We search among 9 sheets that contain tellurium for a crystal with an electron affinity of 3.83 eV, within 0.05 eV. We calculate the electron affinity for one candidate at a time with PBEsol in Quantum ESPRESSO. Before computing these values, we optimize the structures with PBE.

Earlier calculations give the following values of band gap for the candidates.

| candidate | band gap (eV) |
|---|---|
| In2TeS | 1.29 |
| InCuTe2 | 0.60 |
| InTe | 1.34 |
| ZrHfTe2Se2 | 0.00 |
| WMoTe2S2 | 1.27 |
| GeTe | 0.82 |
| MoTe2 | 1.08 |
| Hf3TeSe5 | 0.21 |
| Hf6TeSe10S | 0.49 |

The choice of candidates follows a trend seen in earlier results for sheets that contain tellurium. In these, a larger band gap usually comes with a smaller electron affinity.

Hf3TeSe5 comes first, with a calculated electron affinity of 4.94 eV. To bring the value down, we move to WMoTe2S2, which has a larger band gap (1.27 eV). Its result is 3.73 eV. A straight line through the last two results puts the target at a band gap of about 1.18 eV. Of the remaining candidates, MoTe2 comes closest (1.08 eV) and gives 3.83 eV. With this result inside the tolerance, the search identifies this crystal and concludes after three runs.